Si3Ge5 (P3m1): finding the share of Ge replaced by C that gives a chosen lattice parameter c

The aim here is to find the share of Ge replaced by C that gives Si3Ge5 (P3m1) a lattice parameter c of 9.818 Å, within 0.200 Å. I ran the calculations with rev-vdW-DF2 in CP2K 2026.2. The available settings are 0, 20, 80 and 100 %. No runs are possible between or beyond these values.

The first run, at 80 %, gave 10.521 Å. The value is too high, and one run alone does not show the direction. A second run at 100 % gave 9.798 Å. Since this lies within the tolerance, no further runs were needed. The search took two runs in total.